To find where the band gap of AlAs (zinc blende) comes to 1.983 eV, within 0.010 eV, we vary the biaxial strain in the (001) plane and calculate each setting with G0W0@PBE in ABINIT. The structures come from an earlier relaxation with PBEsol. Only the settings -3, -2, -1 and 0 % are available for calculation.

At 0 %, the calculation returns 2.069 eV. The search starts at an extreme setting, and the value there is too high. That leaves only one direction to go. Setting −1 % comes next and yields 1.976 eV. This one is within the tolerance, and the search finishes. Between the runs, an interpolation puts the exact target of 1.983 eV at about −0.92 %.